**Selecting crystals that contain lithium by their elastic constant C11: a worked example**

Goal: among 10 crystals that contain lithium, find one whose elastic constant C11 is 111 GPa within 7 GPa. Method: MACE-MPA-0 calculations in MACE, one candidate after another. Earlier calculations give the formation energy of each candidate, as listed below.

| candidate | formation energy (eV/atom) |
|---|---|
| Li2NbOsO6 (R-3) | -2.0244 |
| LiTi2Se4 (spinel) | -1.1537 |
| LiMgGa2Ge2 (P3m1) | -0.1460 |
| Li5ZrAs2N (P4/mmm) | -0.7591 |
| Li4InAg2Bi (R3m) | -0.3333 |
| KLiNbBiO6 (R3) | -1.8893 |
| LiTiO2 (R-3m) | -2.7389 |
| LiGa2Ag (Heusler) | -0.1807 |
| LiTaO3 (R3c) | -2.8780 |
| Li4Fe4BiAs3 (P4mm) | -0.3156 |

Among crystals that contain lithium, a higher formation energy mostly goes with a lower elastic constant C11, as earlier results show. We use this to choose among the candidates. We start with Li4InAg2Bi, which gives 72 GPa. The value is short of the target, so a crystal with a lower formation energy comes next. For Li5ZrAs2N, with -0.7591 eV/atom, the result is 112 GPa. So the answer is Li5ZrAs2N, with 112 GPa, found after two runs.